The aim is to find the biaxial strain in the (001) plane at which Y2AlSi2 (Immm) has a density of 4.167 g/cm³, within 0.007 g/cm³. The runs were made with r2SCAN in VASP. The choice is limited to -0.75, 0, +0.75 and +1.5 %, since these are the only settings at which runs can be made.

A first run is made at 0 %. It gives 4.259 g/cm³.

Here the value is too high, and stretching a crystal usually lowers its density. This points to +0.75 % as the next setting, which yields 4.214 g/cm³.

Following a straight line through the last two runs, the target lies near +1.53 %. The next run uses +1.5 %, the nearest setting, and gives 4.169 g/cm³.

This meets the target of 4.167 g/cm³ within the tolerance, and no further runs are needed.

The following table records each of these runs in sequence, from the first to the last.

| strain (%) | density (g/cm³) |
|---|---|
| 0 | 4.259 |
| 0.75 | 4.214 |
| 1.5 | 4.169 |